Our target is a band gap of 2.050 eV, with a tolerance of 0.100 eV, somewhere among 10 crystals that contain indium. We calculate the candidates one by one with r2SCAN in the unnamed plane-wave code. The crystal structures were relaxed beforehand with PBE, a different method from the one used for these values.

To guide the choice, here is the mean atomic mass of every candidate, known before the search.

```
candidate    structure  mean atomic mass (u)
In2AsP             R3m                  83.9
LiInTl2F6        Fm-3m                  64.5
AlIn2N3           P3m1                  49.8
GaInO3            C2/m                  46.5
In2Ni3Bi2         C2/m                 117.7
Na8InHg3Pb4      P-6m2                 108.1
AlGaIn2O6           R3                  42.2
AlInAsP            R3m                  61.9
Ga5InAsP5         P3m1                  57.8
In5As4N            R3m                  88.8
```

The search is guided by a trend seen in earlier results for crystals that contain indium. Those with a higher mean atomic mass mostly have a smaller band gap. The first candidate is AlInAsP, and its band gap comes out as 1.534 eV. Since the value is too low, we pick AlIn2N3, whose mean atomic mass is lower at 49.8 u. The calculation gives 0.487 eV. With AlIn2N3, the value moved away from the target instead of toward it. The mean atomic mass alone does not decide the outcome, and we continue. Since the value is too low, we pick AlGaIn2O6, whose mean atomic mass is lower at 42.2 u. The calculation gives 2.596 eV. A linear estimate based on the last two results points to a mean atomic mass of about 44.2 u. The nearest candidate still available is GaInO3, with 46.5 u. It gives 2.051 eV. This crystal therefore meets the target of 2.050 eV, and the search is complete after four runs.